For SiC (zinc blende), we search for the thickness of a hydrogen-capped film with (110) faces that gives an electron affinity of 2.5 eV within 0.1 eV. The calculations use PBEsol in CP2K. The available settings are 4.6, 7.7, 10.8 and 13.9 Å, and no others.

The search begins at 7.7 Å, where the result is 3.0 eV.

Since the result is too high and one run does not fix the direction, a second run follows at 4.6 Å. It gives 2.5 eV.

With this value inside the tolerance, no further run is needed.